At which thickness of a film with (100) faces does the ionisation energy of TiO2 (P4_2/mnm) reach 8.08 eV, within 0.02 eV? We answer this with rSCAN calculations in VASP. Before these calculations, all structures were relaxed with PBEsol. The calculations are limited to a fixed set of settings, namely 4.6, 6.9, 9.2 and 11.5 Å.

A first calculation at 6.9 Å yields 8.26 eV.

Since the result is too high and the direction is not yet known, a second run at 11.5 Å is needed. It yields 8.09 eV. Since this lies within the tolerance, no further runs are needed.